This section looks for the isotropic strain that gives YN (rock salt) a width of the top valence band of 2.0 eV, within 0.1 eV. All runs use PBE in the unnamed plane-wave code. Calculations are available only at -2.5, -0.5, 0 and +2.5 %.

The search starts at −0.5 %. The result is 2.3 eV. This value is too high. One run does not show which way to go. A second run is therefore made at −2.5 %. It gives 2.4 eV. The last step went the wrong way. The next run is at 0 %, on the other side. It gives 2.2 eV. The last two runs define a straight line. It meets the target at about +2.50 %. The next run is at +2.5 %, the nearest available setting, and gives 2.0 eV. This value is close enough to the target. The search is complete.